## Screening crystals of space group P4/mmm by density

Among 12 crystals of space group P4/mmm, which one has a density of 10.2 g/cm³, to within 0.2 g/cm³? Each candidate is calculated in turn with r2SCAN, using VASP. The mean atomic mass needs no calculation, as it is known for all candidates. It is shown in the table below.

| candidate | mean atomic mass (u) |
|---|---|
| FeSi2 | 37 |
| CoP | 45 |
| Bi | 209 |
| CdS | 72 |
| NaScSe2 | 56 |
| CaF2 | 26 |
| CaSnF4 | 39 |
| TiSi | 38 |
| LuGaP2 | 77 |
| HfSi | 103 |
| TiRh | 75 |
| TaO | 98 |

To guide the choice, we rely on earlier results for crystals of space group P4/mmm: where the mean atomic mass is higher, the density is mostly higher as well.

We start with CaSnF4. Its density is calculated to be 4.4 g/cm³.

The result is below the target, so we move to a crystal with a higher mean atomic mass. We choose HfSi (103 u), which gives 10.1 g/cm³.

This crystal meets the requirement, so no further candidates need to be checked.